# Searching crystals that contain iron for a target mean nearest-neighbour distance

The runs below search 11 crystals that contain iron for one with a mean nearest-neighbour distance of 2.3514 Å, within 0.0200 Å. Candidates are taken in turn, and each is calculated with PBEsol in the unnamed plane-wave code.

The table below gives the mean atomic mass of each candidate, which was already known before the search began.

```
candidate       structure  mean atomic mass (u)
Cr5Fe                Cmmm                  52.6
Fe2Si               P-3m1                  46.6
FeCu2Se2S            P3m1                  62.2
FeCoNi               P3m1                  57.8
BaFe2As2           I4/mmm                  79.8
HfMn3Fe3Si5Ge          P1                  55.7
Sc2Ga4FeGe2        I4/mmm                  63.3
MnFeF6                R-3                  28.1
FeCoNiSi6            Imm2                  38.0
FePt3          Cu3Au type                 160.3
AlFe6AsN2           I-42m                  46.5
```

Since earlier results for crystals that contain iron show that those with a higher mean atomic mass mostly also have a larger mean nearest-neighbour distance, the mean atomic mass served as a guide in choosing the next candidate.

A first calculation, for Cr5Fe, returns 2.4194 Å. To bring the value down, the search turns to AlFe6AsN2, which has a lower mean atomic mass of 46.5 u. Its result is 1.9731 Å. To bring the value up, the search turns to Fe2Si, which has a higher mean atomic mass of 46.6 u. Its result is 2.3584 Å. This crystal is the one that was looked for, and the search stopped here.